Looking through crystals of space group C2 for a given band gap

We look for a band gap of 1.14 eV, to within 0.10 eV, among 11 crystals of space group C2, calculating the candidates one by one with optB88-vdW in VASP 6.6.1. The geometries were not relaxed in this step, but earlier with PBE.

The table below lists the known mean atomic mass of each candidate.

| candidate | mean atomic mass (u) |
|---|---|
| Nb5O12 | 39 |
| V2MnAuO7 | 42 |
| Al2Ga3InAs6 | 69 |
| V2FeAuO7 | 42 |
| SiGe2PbO8 | 42 |
| TiSi2O6 | 22 |
| Si4GeSnO12 | 28 |
| V2AuRuO7 | 47 |
| Si2SnO6 | 30 |
| Au4Br3N3 | 107 |
| Y2Sc2AlInN6 | 41 |

Previous results for crystals of space group C2 point to a simple trend, in which those with a higher mean atomic mass mostly have a smaller band gap. The choice of candidates follows this trend.

The first candidate is Si4GeSnO12, and its band gap comes out as 3.60 eV.

The result is above the target, so we pick a crystal with a higher mean atomic mass. V2AuRuO7, at 47 u, gives 0.00 eV.

Going by a linear estimate through the last two results, the target lies at a mean atomic mass near 41 u. Among the remaining crystals, Y2Sc2AlInN6 is closest with 41 u, and it gives 1.15 eV.

Its value matches the target of 1.14 eV within the tolerance, so this is the crystal the search was meant to find.